## Finding the pressure that gives YScO3 (P6_3/mmc) a chosen density

Here we search for one setting. What pressure brings the density of YScO3 (P6_3/mmc) to 4.320 g/cm³? We accept any result within 0.010 g/cm³. The runs use VASP with PBE. Runs are possible at 0, 3, 6 and 9 GPa, and at no other setting.

Our starting point is 0 GPa. There the value is 4.221 g/cm³.

Physics tells us that pressure raises the density. The value is too low, so we step to 3 GPa. The result is 4.314 g/cm³. That meets the tolerance. No further runs are needed.